A crystal with a transverse speed of sound of 2.82 km/s, within 0.05 km/s, was searched for among 9 crystals of space group I-42m that contain arsenic. To this end, the transverse speed of sound was computed with VASP 6.6.1, using r2SCAN, for one candidate at a time.

The table below summarizes the mean atomic mass of the candidates, which was known prior to the search.

| candidate | mean atomic mass (u) |
|---|---|
| Ga2CdSnAs4 | 83.78 |
| Al4AsP3 | 34.47 |
| In2CdSnAs4 | 95.06 |
| Ga2CdSiAs4 | 72.45 |
| Ga2CdGeAs4 | 78.02 |
| Ga4AsP3 | 55.84 |
| In4AsP3 | 78.39 |
| In2CdSiAs4 | 83.73 |
| Ga2CdPbAs4 | 94.84 |

For crystals of space group I-42m that contain arsenic, earlier results indicate that the transverse speed of sound is mostly lower when the mean atomic mass is higher. This relation was applied in selecting the candidates. The first candidate was Ga2CdSnAs4, for which a transverse speed of sound of 2.51 km/s was obtained. The result lay below the target. Accordingly, a candidate with a lower mean atomic mass was selected, namely Ga2CdSiAs4 (72.45 u), which gave 2.82 km/s. Since this result lies within the tolerance, the search was concluded with this crystal.